Target: a minimum direct gap of 3.665 eV within 0.100 eV, among 8 crystals of two elements. Each candidate is calculated in turn with BLYP+D3 in SIESTA. The candidates, with their known mean atomic mass:

| candidate | mean atomic mass (u) |
|---|---|
| MgS (rock salt) | 28 |
| SiO2 (rutile) | 20 |
| ZnO (rock salt) | 41 |
| ZnS (P6_3mc) | 49 |
| CdS (P6_3mc) | 72 |
| ZnTe (zinc blende) | 96 |
| MgS (P6_3mc) | 28 |
| ZnAs (Pbca) | 70 |

In earlier results for crystals of two elements, the minimum direct gap is mostly smaller where the mean atomic mass is higher. Candidates are chosen accordingly.

1. The search starts with ZnTe, whose minimum direct gap comes out as 1.061 eV.
2. Too low, hence a lower mean atomic mass. ZnS, at 49 u, gives 2.304 eV.
3. This is too low, so a crystal with a lower mean atomic mass comes next: MgS (rock salt), with 28 u. It gives 3.680 eV.

The value falls inside the tolerance, so the search stops with this crystal.